Goal: find which of 15 crystals of three elements has a Young's modulus of 21 GPa, within 5 GPa. We calculate the Young's modulus one candidate at a time with PET-MAD-S 1.6+D3(BJ) in UPET.

Earlier calculations give the volume per atom for all candidates, collected in this table.

| candidate | structure | volume per atom (Å³) |
|---|---|---|
| CsSnI3 | cubic perovskite | 47.0 |
| MoSeS | P-3m1 | 19.2 |
| Ga5InS6 | Cm | 22.1 |
| Hg2TeS | P3m1 | 30.1 |
| In2TeSe | R3m | 32.2 |
| AlGa2P3 | P3m1 | 20.1 |
| In5Sb3P2 | R3m | 30.6 |
| LuSc3N4 | P-43m | 14.7 |
| GaIn4N5 | R3m | 14.6 |
| Li3BiSe3 | R3c | 22.1 |
| NbInF8 | Amm2 | 12.3 |
| Si3Ge3N8 | R3 | 10.3 |
| Cd2TeSe | P-4m2 | 31.4 |
| TaRuBi | half-Heusler | 20.0 |
| Na8Se3S | Pm-3m | 24.4 |

In earlier results for crystals of three elements, those with a larger volume per atom mostly showed a lower Young's modulus. So we lean on the volume per atom when choosing.

1. Run 1 is NbInF8, and the Young's modulus comes out as 77 GPa.
2. Too high, so we chose MoSeS, with a larger volume per atom of 19.2 Å³. It gives 74 GPa.
3. Since the value exceeds the target, the next candidate is Na8Se3S, whose volume per atom is larger at 24.4 Å³. Its result is 42 GPa.
4. From a straight line through the last two results, we'd want a volume per atom near 27.8 Å³. Hg2TeS comes nearest (30.1 Å³) and gives 36 GPa.
5. Linear estimate: a volume per atom of about 44.4 Å³. The nearest remaining candidate is CsSnI3 at 47.0 Å³, which gives 22 GPa.

That settles it: this is the crystal we were looking for.